Goal: the biaxial strain in the (0001) plane that brings the density of AlPO4 (P6_3mc) to 1.91 g/cm³, within 0.01 g/cm³. Each run is a calculation with PBE in VASP 6.6.1. For reference, the settings that can be run are -2.4, -1.2, 0, +1.2 and +2.4 %. Values in between cannot be computed directly.

I start at 0 %, which gives 1.89 g/cm³.

So far the result is too low. It is known that stretching a crystal usually lowers its density. That points to -2.4 % as the next setting, and it gives 1.94 g/cm³.

Linearly, the last two runs point to about -1.0 %. The run at -1.2 %, as close as the settings allow, gives 1.91 g/cm³.

The result is within the tolerance, so no further runs are needed. The search took three runs in total.